## Search over the pressure for a target lattice parameter a of TaNb4N5 (C2/m)

We searched for the pressure that brought the lattice parameter a of TaNb4N5 (C2/m) to 10.5648 Å, within 0.0100 Å, using MACE-MPA-0 calculations performed with MACE 0.3.16. The grid of settings comprised 0, 5, 10 and 15 GPa only.

At 15 GPa, the initial calculation yielded 10.3615 Å.

The run so far had given a value that was too low. The next setting, 5 GPa, was taken on the side indicated because pressure usually shortens the lattice parameters. It yielded 10.5609 Å.

The result met the target of 10.5648 Å within the tolerance, so no further runs were made.